Using rev-vdW-DF2 in Quantum ESPRESSO, we calculate the Fermi velocity of 10 crystals of space group I4/mmm one at a time until one comes to 11.219 ×10⁵ m/s, within 0.400 ×10⁵ m/s.

For each candidate, the volume per atom is available from previous calculations and is listed below.

```
candidate  volume per atom (Å³)
InSe                      25.17
YC2                       13.71
WGe2                      15.18
In                        27.05
Br                        28.78
Cd                        22.52
WAs2                      18.40
Sn                        27.73
LaC2                      16.82
AuCl                      21.42
```

Among crystals of space group I4/mmm, a larger volume per atom has mostly gone together with a higher Fermi velocity in earlier results. This helps us decide which candidate to try.

1. We start with WGe2, which gives 4.669 ×10⁵ m/s.
2. Since this falls short, the next candidate should have a larger volume per atom. We take Cd, with 22.52 Å³, and get 14.036 ×10⁵ m/s.
3. The straight line through the last two results meets the target at a volume per atom of about 20.31 Å³, so AuCl, with 21.42 Å³, comes next. It gives 6.215 ×10⁵ m/s.

The results so far and the rule that guided the search indicate that the crystal we are after should have a volume per atom between 21.42 Å³ and 22.52 Å³. None of the untried candidates falls in that range, so the search ends here without a match. The closest result was that of Cd, at 14.036 ×10⁵ m/s.